At which share of Al replaced by Sc does the density of GaAl3N4 (Pm) come to 3.934 g/cm³, within 0.006 g/cm³? I settle this with PBE calculations in Quantum ESPRESSO 7.5. I can run the calculations only at the following settings: 0, 33.3, 66.7 and 100 %.

At 0 %, the first calculation yields 3.921 g/cm³. 66.7 % is my second choice: the first run sat at one end of the available settings and returned a value that was too low, so the remaining options all lie on one side. The run with 66.7 % gives 3.953 g/cm³. Drawing a straight line through the last two runs puts the target at roughly 27 %. I take 33.3 %, the nearest available, and get 3.937 g/cm³. That meets the target of 3.934 g/cm³ within the tolerance, and the search ends after three runs.